# Single layers: identification of a crystal with a target electron affinity

This section searches 13 single layers for an electron affinity of 5.8 eV, within 0.1 eV. Calculations are done individually with VASP, using LDA. Geometry relaxation had been carried out with PBEsol and was not repeated here. Values of band gap for each candidate, from earlier calculations, are listed below.

```
candidate  band gap (eV)
GaTe                1.38
In2S3               1.63
CuSbBr4             0.57
ZrSnS4              0.15
ZrHf2SnS8           0.81
MoTeSe              1.36
BiAsTe2Se           0.42
InCl3               3.85
NbReS4              1.42
WTeSe               1.41
NbRhS4              0.19
ZnBiSbTe4           0.32
ScBiTe2Se           0.65
```

The selection uses a trend from earlier results for single layers: where the band gap is larger, the electron affinity is mostly smaller.

The search starts with MoTeSe, which gives 3.9 eV. Since the value is below the target, NbRhS4 is chosen next for its smaller band gap of 0.19 eV. It yields 5.8 eV. This crystal is the one sought, and the search ends.